The task: find the biaxial strain in the (001) plane at which the volume per atom of ZrHfTi2O8 (Cm) comes to 12.60 Å³, within 0.01 Å³. The runs use PBEsol in SIESTA. For this search, the available settings are -2.4, -1.6, -0.8 and 0 %. Values in between cannot be calculated.

First try: 0 %. This gives 12.77 Å³. Our value is too high. Because stretching a crystal usually gives it more volume, the search moves toward −0.8 %. That run gives 12.66 Å³. The linear estimate from the last two runs is −1.24 %. Nearest to that is −1.6 %, which gives 12.61 Å³. The result matches 12.60 Å³ within the tolerance. We stop here.